At which share of Ba replaced by Sr does the maximum zone-centre vibration frequency of BaO (rock salt) reach 298 cm⁻¹, within 4 cm⁻¹? This is answered here by calculations with PBEsol in VASP. For reference, the available settings are 0, 25, 50, 75 and 100 %, and no others.

A first run is made at 75 %. The result is 291 cm⁻¹. With the value too low and only one point so far, we add a run at 100 %, which gives 309 cm⁻¹. No setting meets the target of 298 cm⁻¹. The neighbouring settings 75 % and 100 % give results on either side of it, and both fall outside the tolerance. Of these, 75 % comes closest at 291 cm⁻¹. Interpolating linearly, the target would be reached at about 85 %.